### Which of the crystals that contain oxygen reaches a wanted exciton binding energy

I look among 14 crystals that contain oxygen for one with an exciton binding energy of 0.74 eV within 0.02 eV, calculating each candidate in turn with HSE06+BSE in VASP. The calculations start from structures previously relaxed with HSE06.

The refractive index at 589 nm with excitons of each candidate is known from earlier calculations and is listed below.

| candidate | refractive index at 589 nm, with excitons |
|---|---|
| LiNb2AgO6 (R3) | 2.4 |
| Y2O3 (R-3c) | 2.0 |
| MgZr2O5 (Cmcm) | 2.0 |
| Ba3Zr2TiO9 (P-3m1) | 2.3 |
| ZrGeO4 (I4_1/a) | 2.2 |
| HfO2 (rutile) | 2.1 |
| Sr2NbAlO6 (P4/mmm) | 2.2 |
| SnO2 (I-42d) | 1.9 |
| SrTiO3 (I4/mcm) | 2.5 |
| YAsO3 (R3m) | 2.0 |
| BaO2 (I4/mmm) | 1.9 |
| HfTiO4 (I4_1md) | 2.4 |
| SrZrO3 (R-3c) | 2.1 |
| Ag2MoO4 (spinel) | 2.2 |

Earlier results for crystals that contain oxygen show that those with a higher refractive index at 589 nm with excitons mostly have a smaller exciton binding energy. I used this to choose among the candidates. I start with HfTiO4, whose exciton binding energy comes out at 0.60 eV. Since the value is below the target, I choose Ba3Zr2TiO9, whose refractive index at 589 nm with excitons is lower at 2.3. Its result is 0.55 eV. The result for Ba3Zr2TiO9 moved away from the target, against the rule of thumb, so the refractive index at 589 nm with excitons is not all that counts. I continue the search. Since the value is below the target, I choose HfO2, whose refractive index at 589 nm with excitons is lower at 2.1. Its result is 0.55 eV. To bring the value up, I pick SnO2, with a lower refractive index at 589 nm with excitons (1.9), and get 1.14 eV. To bring the value down, I pick Y2O3, with a higher refractive index at 589 nm with excitons (2.0), and get 0.75 eV. This crystal meets the target of 0.74 eV, which ends the search.